Selecting among crystals of space group P-4m2 by c-axis lattice thermal conductivity at 300 K

Which of 8 crystals of space group P-4m2 reaches a c-axis lattice thermal conductivity at 300 K of 40.30 W/(m K), within 1.00 W/(m K)? Candidates are calculated one after another with r2SCAN in VASP. The candidates, with their known mean atomic mass:

```
candidate	mean atomic mass (u)
Cd2TeS	96
Ga2AsP	61
ScAl2Ga3N6	33
ZnHgS2	83
In2SbAs	107
Al5GaP6	33
ScGa5N6	40
MgZnTe2	86
```

In earlier results for crystals of space group P-4m2, the mean atomic mass and the c-axis lattice thermal conductivity at 300 K mostly move in opposite directions. A candidate with a higher mean atomic mass is therefore expected to have a lower c-axis lattice thermal conductivity at 300 K. In2SbAs is calculated first and gives 13.53 W/(m K). The result is below target. Next is Ga2AsP, with a lower mean atomic mass of 61 u, giving 40.03 W/(m K). The target is met within the tolerance, and this crystal ends the search.